The task: find, among 8 crystals that contain oxygen, a crystal whose effective electron mass comes within 0.040 mₑ of 0.701 mₑ. SIESTA computes one candidate after the other with PBEsol. All calculations start from crystal structures that PBE has already relaxed.

Earlier calculations already give the minimum direct gap of each candidate, listed below.

<table>
<tr><th>candidate</th><th>minimum direct gap (eV)</th></tr>
<tr><td>LuScTa2O8 (P2)</td><td>3.92</td></tr>
<tr><td>ScGaSnO5 (P2/m)</td><td>1.87</td></tr>
<tr><td>NaLiNb2O6 (R3)</td><td>3.16</td></tr>
<tr><td>TaNbH2O6 (R3)</td><td>2.87</td></tr>
<tr><td>LaScO3 (P3m1)</td><td>3.60</td></tr>
<tr><td>ScIn3O6 (P-3m1)</td><td>1.14</td></tr>
<tr><td>LaScAl2O6 (P-3m1)</td><td>3.75</td></tr>
<tr><td>ScAl2BiO6 (R32)</td><td>2.35</td></tr>
</table>

In earlier results for crystals that contain oxygen, candidates whose minimum direct gap is larger mostly have an effective electron mass that is larger. This guides which one the search tries.

1. For ScAl2BiO6, the first candidate, the calculation returns 0.471 mₑ.
2. That is too low, so we pick a crystal with a larger minimum direct gap: TaNbH2O6, with 2.87 eV. It gives 0.691 mₑ.

With that, the search finds its crystal and ends.